At which biaxial strain in the (001) plane does the minimum direct gap of Se2S (C2) reach 0.73 eV, within 0.01 eV? This is answered with LDA (VWN) calculations in FLEUR MaX-R8.1. Structures used here come from an earlier relaxation with PBE+D3(BJ). Calculations can be carried out only at the following settings: -3, -2, -1 and 0 %.

Starting at 0 %, the result is 0.92 eV.

With the first run at the end of the available range and its result too high, all remaining candidates lie on one side. -2 % is tried next and gives 0.73 eV. Here the result falls within the tolerance, which concludes the search.